Which biaxial strain in the (001) plane gives CoSe (P4/nmm) a density of states near the Fermi level of 1.209 states/eV per atom, to within 0.010 states/eV per atom? Calculations with TPSS in VASP are used to find out. The crystal structures were relaxed beforehand with PBE+D3(BJ). Consider only -2, -1, 0, +1 and +2 %, since runs at any other setting are not possible here.

The first run, at +1 %, gives 1.159 states/eV per atom. Too low. To learn which way to move, a second run follows at +2 %, giving 1.208 states/eV per atom. The value is accepted. In total, two runs were made.